Dependence of the mean nearest-neighbour distance of HfTi2CN2 (Imm2) on the strain along [100] under uniaxial stress and search for a target value

For HfTi2CN2 (Imm2), the strain along [100] under uniaxial stress is sought at which a mean nearest-neighbour distance of 2.1290 Å is obtained, with a tolerance of 0.0005 Å. All runs were carried out with PET-OMAD-S in UPET. The settings accessible to the calculations are restricted to -1, -0.5, 0, +0.5 and +1 %.

A first run at -0.5 % gives 2.1305 Å.

It is known that stretching a crystal usually moves its atoms apart. With the value so far too high, -1 % was therefore calculated next, giving 2.1279 Å.

Neither -1 % nor -0.5 % gives a result within the tolerance of the target, although these neighbouring settings bracket 2.1290 Å. The closest result is that of -1 %, 2.1279 Å. By linear interpolation, the target would be reached at about -0.79 %.